Goal: the share of Fe replaced by Ni at which MnFe2Co (P2/m) has a lattice parameter b of 4.0006 Å, within 0.0020 Å. Calculations with PBE in the unnamed plane-wave code. Settings other than 0, 6.25, 12.5 and 25 % cannot be run.

Start at 25 %, giving 4.0359 Å.
Too high at the first run, which used the outermost setting. The next run therefore uses 6.25 % and gives 4.0068 Å.
A straight line through the last two runs reaches the target near 2.3 %. The nearest available setting is 0 %, which gives 4.0014 Å.
That meets the target of 4.0006 Å within tolerance after three runs. Search complete.

The table lists each run in sequence.

```
share replaced (%)   b (Å)
25                  4.0359
6.25                4.0068
0                   4.0014
```